Here the target is a transverse strain of −0.399 % for CoNiCuSn (P2_1/m), within 0.050 %, and the quantity we vary is the strain along [001] under uniaxial stress. Calculations are done with PBE in VASP 6.6.1. Keep in mind that calculations are available only at -1.5, -0.75, +0.75 and +1.5 %, so the answer has to be one of these settings.

The first run, at +1.5 %, gives −0.514 %. So far the result is too low. Recall that a crystal that is stretched in one direction usually shrinks across it. Following that, we try −0.75 % next and obtain 0.263 %.

With the target bracketed by −0.75 % and +1.5 %, we choose +0.75 % between them and get −0.262 %. The search ends without a match. The neighbouring settings +0.75 % and +1.5 % give results on either side of −0.399 %, and both fall outside the tolerance. Of the two, +1.5 % comes closest, at −0.514 %. Interpolating linearly between them puts the target at about +1.16 %.